### On the biaxial strain in the (100) plane at which Rb4HCl3 (P4/mmm) attains a set volume per atom

For Rb4HCl3 (P4/mmm), the biaxial strain in the (100) plane is varied until the volume per atom equals 34.110 Å³ within 0.030 Å³. All runs use PET-MAD-S 1.6 in UPET 0.3.1. Calculations are possible at -1.5, -1, -0.5 and 0 % and at no other setting.

The first run is made at 0 %. Result: 34.763 Å³. The value so far is too high. Since stretching a crystal usually gives it more volume, -1 % was run next. It gave 34.310 Å³. The last two runs, joined by a straight line, point to about -1.44 %. At -1.5 %, the nearest available, 34.090 Å³ is obtained. The target is reached within the tolerance, and the search is stopped.